### Screening crystals that contain gallium for a chosen density

The task is to find, among 13 crystals that contain gallium, a crystal with a density of 5.29 g/cm³, give or take 0.06 g/cm³. We compute the candidates one by one with PBE+D4 in CP2K.

The table lists the known mean atomic mass of every candidate.

```
candidate           mean atomic mass (u)
GaBPN (P3m1)                        31.4
GaInSbN (Pm)                        80.1
LuGaO3 (Cm)                         58.5
GaInSb2 (P-4m2)                    107.0
AlGa3In2Sb6 (P31m)                  99.7
GaSe (P6_3mc)                       74.3
Al2GaSb2As (P3m1)                   73.7
GaTe (P-6m2)                        98.7
Ga2In2TeSe3 (P3m1)                  91.7
AlGa2As2N (Imm2)                    55.0
Ga2TeSe (P-3m1)                     86.5
Ga2AsP (R3m)                        61.3
AlGa2SbAs2 (Imm2)                   73.0
```

We use a trend from earlier results for crystals that contain gallium: where the mean atomic mass is higher, the density is mostly higher.

We calculate AlGa2SbAs2 first and get 4.86 g/cm³.

Since the result is too low, the next candidate has a higher mean atomic mass: Ga2In2TeSe3, at 91.7 u, giving 5.37 g/cm³.

A straight line through the last two results puts the target at a mean atomic mass of about 88.8 u. Of the remaining crystals, Ga2TeSe comes nearest (86.5 u). It gives 5.30 g/cm³.

That is the crystal we were after. The search ends.